### Setting the volume per atom of WMoTe2Se2 (Imm2) by variation of strain along [001] under uniaxial stress

Calculations with PBE+D3(BJ), performed in VASP, were used to establish at which strain along [001] under uniaxial stress the volume per atom of WMoTe2Se2 (Imm2) came to 22.51 Å³ within a tolerance of 0.02 Å³. No settings other than 0, +1, +2 and +3 % could be used for the runs.

At 0 %, the initial calculation yielded 22.07 Å³.

The current value was too low, and because stretching a crystal usually gives it more volume, the search turned to the side this implied. At +2 % the result was 22.36 Å³.

A linear estimate from the last two runs placed the target near +3.0 %. The run was made at the closest available setting, +3 %, and gave 22.50 Å³.

As this was within the tolerance, the search stopped at that point.